We are looking for a crystal with a longitudinal speed of sound of 6.3 km/s, give or take 0.1 km/s, among 10 crystals that contain zinc. Each candidate is calculated in turn with MACE-MPA-0, using MACE. From earlier work, the mean nearest-neighbour distance of each candidate is as follows.

| candidate | structure | mean nearest-neighbour distance (Å) |
|---|---|---|
| Zn5CdSeS5 | P3m1 | 2.383 |
| Hf2ZnHgO6 | R32 | 2.056 |
| MgTiZnSnO6 | R3 | 1.972 |
| ZnCuO2 | P3m1 | 1.975 |
| Zn3HgSeS3 | P3m1 | 2.405 |
| ZrZnB2O6 | R-3 | 1.540 |
| MgZnHg2Se4 | Pmm2 | 2.607 |
| ZnAg2SnO4 | C2/m | 2.108 |
| ZnNi2Pt3 | C2/m | 2.625 |
| Zn12WMo | R-3m | 2.717 |

The choice is steered by earlier results for crystals that contain zinc, in which mean nearest-neighbour distance and longitudinal speed of sound mostly move in opposite directions, a larger mean nearest-neighbour distance going with a lower longitudinal speed of sound. First up is Zn5CdSeS5, which gives 4.8 km/s. Since that is too low, MgTiZnSnO6 is run next for its smaller mean nearest-neighbour distance (1.972 Å). It gives 6.1 km/s. Too low. Moving to a smaller mean nearest-neighbour distance, we try ZrZnB2O6 (1.540 Å), which gives 7.0 km/s. Search ended with nothing in range. To reach 6.3 km/s, the crystal would need a mean nearest-neighbour distance somewhere between 1.540 Å and 1.972 Å, judging by the results so far and the rule we have followed. No untried candidate falls there. Best result: 6.1 km/s, for MgTiZnSnO6.